A series of bond-order calculations in LAMMPS was undertaken to establish the shear strain between [001] and [110] at which the mean nearest-neighbour distance of Cd4Te3Se (P-43m) lies within 0.001 Å of 2.700 Å. The runs are restricted to 0, +1.8, +3.6 and +5.4 %, and no other settings are available.

The initial run was made at 0 % and produced 2.707 Å.

The first run used the setting at one end of the range, and its value came out too high. That leaves only the settings on one side, so +3.6 % is tried next. It gives 2.700 Å. The search is therefore complete: +3.6 % gives 2.700 Å, which meets the target.